### Selecting one of the crystals of four elements by its band gap

The aim of this search is a band gap of 1.5 eV within 0.2 eV among 11 crystals of four elements. The band gap of each candidate was calculated individually with HSE06 in VASP. I took the geometries from a prior relaxation with PBEsol. The following table lists the mean atomic mass of each candidate, which was known before the search.

| candidate | mean atomic mass (u) |
|---|---|
| AlBAsN (R3m) | 31.7 |
| Sr2HfTiO6 (P4/mbm) | 49.8 |
| NaScTi2O6 (P4/mmm) | 26.0 |
| Mg3ZnSi2O8 (R-3m) | 23.0 |
| Mg2SeSO8 (Amm2) | 24.0 |
| PtPbTeS (R3m) | 140.5 |
| Cd4TeSe2S (P3m1) | 95.9 |
| MgPbSeS (P4/mmm) | 85.6 |
| Cs2NaFeF6 (Fm-3m) | 45.9 |
| K4CdAsP (R3m) | 53.5 |
| LaScIn2O6 (P-6m2) | 51.0 |

For crystals of four elements, earlier calculations show that the band gap mostly falls as the mean atomic mass rises: a higher mean atomic mass usually comes with a smaller band gap. This guided my choice.

1. The first candidate is LaScIn2O6, whose band gap comes out as 2.6 eV.
2. To bring the result down, I turned to MgPbSeS, which has a higher mean atomic mass of 85.6 u. Its result is 0.0 eV.
3. Linearly, the last two results suggest a mean atomic mass of roughly 65.6 u. The nearest remaining candidate, K4CdAsP (53.5 u), gives 1.4 eV.

The search therefore ends here, with this crystal as the one sought.